Which strain along [010] under uniaxial stress brings NiPdSi2 (Pmn2_1) to the target transverse strain?

The aim is to find the strain along [010] under uniaxial stress at which NiPdSi2 (Pmn2_1) reaches a transverse strain of 0.801 %, to within 0.090 %. We use PBEsol calculations, run in VASP. Calculations are only available at the following settings: -2.4, -1.2, +1.2 and +2.4 %.

At +1.2 %, the first run gives -0.408 %. The value so far is too low. Since a crystal that is stretched in one direction usually shrinks across it, the next setting to try is -1.2 %, which gave 0.389 %. Drawing a straight line through the last two results puts the target at about -2.4 %. We run at -2.4 %, the closest setting available, and get 0.811 %. That is within the tolerance, so the search stops here.